The target is a band gap of 1.043 eV for MoSe2 (P6_3/mmc), within 0.030 eV. To find the number of layers that gives it, runs with rev-vdW-DF2 in Quantum ESPRESSO were made. Only the following settings are available for the runs: 1, 2, 3 and 5 layers.

At 2 layers, the first run gives 1.186 eV.

Since the value is too high and the direction is not yet known, a second run follows at 3 layers, giving 1.028 eV. That is close enough to 1.043 eV, so the search stops after two runs.